Search over biaxial strain in the (0001) plane for a set band gap of InSe (P6_3/mmc)

The task is to find the biaxial strain in the (0001) plane for which the band gap of InSe (P6_3/mmc) equals 0.96 eV, allowing 0.04 eV. Runs are done with r2SCAN+D4 in VASP. Possible settings for the runs: -2, -1, 0 and +1 % only.

Run 1, at -1 %, gives 1.08 eV. Too high so far, and one run does not show which way to move. Second run at 0 %: 0.88 eV. Between -1 % and 0 % there is no further setting, and the target of 0.96 eV sits between them. Neither result is within tolerance. Nearest: 0 %, giving 0.88 eV. Interpolating linearly gives about -0.4 %.